We searched 12 crystals of space group Pm for a Debye temperature of 106.9 K (within 20.0 K). The Debye temperature of each candidate was computed in turn with SevenNet-0 in SevenNet 0.13.0.

We start from the mean nearest-neighbour distance values of the candidates, which earlier calculations have already provided.

| candidate | mean nearest-neighbour distance (Å) |
|---|---|
| Ni2PdIrGe4 | 2.4120 |
| Cd2SeSO8 | 1.7000 |
| Si2GeSnO8 | 1.8514 |
| CsK3Ag2Bi2 | 3.2797 |
| ZrTa2NiSi4 | 2.4237 |
| CoPt2RuSi4 | 2.4004 |
| Al2Ga2Sb3P | 2.5323 |
| HfCo2PtSi4 | 2.3775 |
| CoPt3Si3Ge | 2.3939 |
| Ta3AgW4 | 2.7422 |
| Al6Sb2AsP3 | 2.4304 |
| Al5B3N8 | 1.6961 |

In earlier results for crystals of space group Pm, candidates with a larger mean nearest-neighbour distance mostly had a lower Debye temperature, so we let the mean nearest-neighbour distance steer the search.

First in line is CoPt3Si3Ge. Its Debye temperature is 233.8 K.

The value lies above the target, so we move to Al2Ga2Sb3P, whose larger mean nearest-neighbour distance of 2.5323 Å should help. It gives 226.4 K.

The result exceeds the target, which points to a larger mean nearest-neighbour distance. We therefore take Ta3AgW4 (2.7422 Å) and obtain 198.8 K.

To bring the result down, we pick a crystal with a larger mean nearest-neighbour distance, namely CsK3Ag2Bi2 (3.2797 Å), and obtain 108.7 K.

That result lies within the tolerance, which makes this crystal the one sought. The search took four runs in total.